### Search over biaxial strain in the (10-10) plane for a target density in SiGe3O8 (R-3)

At what biaxial strain in the (10-10) plane does the density of SiGe3O8 (R-3) come to 6.523 g/cm³, within 0.010 g/cm³? To answer this, we ran calculations with PET-MAD-S 1.6 in UPET at a sequence of settings. The set of settings we were able to run comprises -3, -2, -1 and 0 % and nothing else.

At 0 %, the first calculation returned 6.245 g/cm³. Since stretching a crystal usually lowers its density, and the value found so far was too low, the search shifted to −1 %, where the result was 6.334 g/cm³. From a linear estimate based on the last two runs we expected the target at about −3.1 %, so we ran at −3 %, the closest setting available, and obtained 6.517 g/cm³. This lies within the tolerance, so the search ended here after three runs.